The task is to pick out, from 13 crystals that contain zirconium, one that has a volume per atom of 14.7 Å³ within 0.4 Å³. We calculate the volume per atom for a single candidate at a time with PET-MAD-S 1.6, run in UPET.

The following table lists the candidates together with their mean atomic mass, which is already known.

```json
[
  {"candidate": "ZrVSi2 (Pmmm)", "mean atomic mass (u)": 49.6},
  {"candidate": "ZrVSi2 (Immm)", "mean atomic mass (u)": 49.6},
  {"candidate": "ZrTiN2 (P4/mmm)", "mean atomic mass (u)": 41.8},
  {"candidate": "Zr3HfC2N2 (Cm)", "mean atomic mass (u)": 63.0},
  {"candidate": "ZrMoCS (P-6m2)", "mean atomic mass (u)": 57.8},
  {"candidate": "ZrTi2C3 (I4/mmm)", "mean atomic mass (u)": 37.2},
  {"candidate": "ZrPtSi (half-Heusler)", "mean atomic mass (u)": 104.8},
  {"candidate": "BaZrS3 (cubic perovskite)", "mean atomic mass (u)": 64.9},
  {"candidate": "ZrTi2TaSi8 (Amm2)", "mean atomic mass (u)": 49.4},
  {"candidate": "ZrHf2TiN2 (Amm2)", "mean atomic mass (u)": 87.3},
  {"candidate": "Na4ZrCO6 (C2)", "mean atomic mass (u)": 24.3},
  {"candidate": "Zr2TiC3 (I4/mmm)", "mean atomic mass (u)": 44.4},
  {"candidate": "Zr5Sb4 (P6_3/mcm)", "mean atomic mass (u)": 104.8}
]
```

To choose among the candidates, we rely on earlier results for crystals that contain zirconium. In those, a higher mean atomic mass has mostly been accompanied by a larger volume per atom. To get started, we calculate ZrVSi2 (Immm) and obtain 15.7 Å³. Since the result is too high, the next candidate should have a lower mean atomic mass. Zr2TiC3, at 44.4 u, gives 12.3 Å³. From a linear estimate based on the last two results, the target lies at a mean atomic mass of about 48.1 u. Among those left, ZrTi2TaSi8 is nearest (49.4 u) and gives 14.8 Å³. With this result we have found the crystal we were after, and no further calculations are needed. In total, the search for 14.7 Å³ took three runs.